This report tracks a search for the share of Hf replaced by Ti that brings the volume per atom of ZrHf3O8 (P-42m) to 10.867 Å³ within 0.040 Å³, using PBEsol in VASP 6.6.1. The available settings are limited to 0, 33.3, 66.7 and 100 %.

Starting at 100 % gives 10.023 Å³. Result of the first run: too low, at the end of the range of settings. The search therefore continues on the one remaining side, with 66.7 %, which gives 10.322 Å³. By a straight line through the last two points, the target lies near 6 %. At 0 %, the closest available, the result is 10.867 Å³. The result meets the target of 10.867 Å³ within tolerance, and the search is complete.